We search 9 films with (10-10) faces for one with a surface energy of 3.0 J/m², within 0.1 J/m², computing candidates one by one with PET-OMat-S in UPET 0.3.1.

The table below lists the mean nearest-neighbour distance for each candidate, as known from earlier calculations.

| candidate | crystal structure | film | mean nearest-neighbour distance (Å) |
|---|---|---|---|
| FeNi(10-10) | R-3m | 4.3 Å | 2.40 |
| GaSb(10-10) | wurtzite | 11.2 Å | 2.66 |
| CoPt(10-10) | R-3m | 6.2 Å | 2.51 |
| NiTe2(10-10) | CdI2 type | 6.6 Å | 2.53 |
| LuAl3(10-10) | P6_3/mmc | 10.5 Å | 2.83 |
| CoCu(10-10) | NiAs type | 6.4 Å | 2.43 |
| MgSiN2(10-10) | R-3m | 6.5 Å | 1.90 |
| TiNb3Al2Ru6(10-10) | P-3m1 | 11.3 Å | 2.59 |
| ZrTaN2(10-10) | P-3m1 | 5.2 Å | 2.15 |

The choice is guided by earlier results for films with (10-10) faces: where the mean nearest-neighbour distance is larger, the surface energy is mostly lower.

1. First up is LuAl3(10-10): 1.1 J/m².
2. Since the result falls short, the next pick has a smaller mean nearest-neighbour distance: ZrTaN2(10-10) at 2.15 Å, yielding 1.4 J/m².
3. With the result too low, we turn to MgSiN2(10-10), which has a smaller mean nearest-neighbour distance (1.90 Å). Result: 3.0 J/m².

Here the search ends, since this is the crystal that was looked for.